The goal was to find, among 8 crystals of space group P6/mmm, a crystal with a mean nearest-neighbour distance of 2.685 Å, give or take 0.020 Å. Candidates were calculated one by one with MS2 in GPAW 26.7.0. Each candidate's mean atomic mass was already available and is listed below.

```
candidate,mean atomic mass (u)
HfB2,66.7
LiGa2,48.8
LaAg2,118.2
LaGa2,92.8
LaCu2,88.7
LaH2F,40.0
Ti,47.9
CaGa2,59.8
```

This rule held for crystals of space group P6/mmm in earlier results: those with a higher mean atomic mass mostly had a larger mean nearest-neighbour distance. It shaped the order of the search. First came LaAg2, and its mean nearest-neighbour distance turned out to be 2.941 Å. Since the value was above the target, LaGa2 was tried next, with a lower mean atomic mass of 92.8 u. The result was 2.760 Å. According to a linear estimate, the target corresponded to a mean atomic mass of about 82.3 u. The best match left was LaCu2, at 88.7 u, giving 2.687 Å. The match was close enough to 2.685 Å, and the search among the crystals ended with this one.